### Finding the biaxial strain in the (010) plane at which TeSe5 (C2) reaches a chosen strain normal to the plane

At what biaxial strain in the (010) plane does the strain normal to the plane of TeSe5 (C2) come to -2.41 %, within 0.30 %? Calculations with SevenNet-l3i5+D3(BJ) in SevenNet will settle this. It is worth stating the constraint explicitly: the only settings available for runs are -3, -1.5, +1.5 and +3 %.

The first run, at -1.5 %, gives 1.94 %.
The value so far is too high. Since a crystal that is stretched in a plane usually gets thinner across it, the next setting should lie on the side this indicates, and so we take +1.5 %, which gives -1.61 %.
The step helped but fell short, so we push on to +3 %, which yields -3.06 %.
So the search stops short. The results for +1.5 % and +3 %, which are adjacent settings, bracket the target of -2.41 %, but neither is close enough. Of the two, +3 % comes nearer, at -3.06 %. Drawing a straight line between them, the target would be reached at about +2.3 %.

Set out in sequence, the runs just described are as follows.

| strain (%) | normal strain (%) |
|---|---|
| -1.5 | 1.94 |
| 1.5 | -1.61 |
| 3 | -3.06 |